Search among crystals that contain nitrogen for a target minimum direct gap

Calculations with G0W0@PBEsol in VASP are made for one candidate after another, to find which of 12 crystals that contain nitrogen has a minimum direct gap of 2.31 eV within 0.10 eV. Structural relaxation had been carried out earlier with PBEsol, not with the method of these calculations. The mean atomic mass is already known for each candidate and is listed below.

| candidate | structure | mean atomic mass (u) |
|---|---|---|
| Sr2BBrN2 | R-3m | 49 |
| SrMg2N2 | P-3m1 | 33 |
| WN2 | P6_3/mmc | 71 |
| In2BN3 | P3m1 | 47 |
| ScN | P6_3/mmc | 29 |
| Sc3Al2GaN6 | Cm | 29 |
| Sc2AlInN4 | P4/mmm | 36 |
| Sc3InN4 | Cmmm | 38 |
| GaInN2 | R3m | 53 |
| YScAlN3 | P3m1 | 34 |
| LaTaN2O | Fmmm | 73 |
| MgBe2N2 | P-3m1 | 14 |

Within crystals that contain nitrogen, earlier data show that crystals with a higher mean atomic mass mostly have a smaller minimum direct gap. This is used to direct the search. The search begins with Sc2AlInN4. Its minimum direct gap is calculated as 1.92 eV. Since the result is too low, SrMg2N2 is chosen next for its lower mean atomic mass of 33 u. The result is 2.81 eV. Since the result is too high, YScAlN3 is chosen next for its higher mean atomic mass of 34 u. The result is 2.35 eV. The crystal therefore meets the requirement, and the search stops after three runs.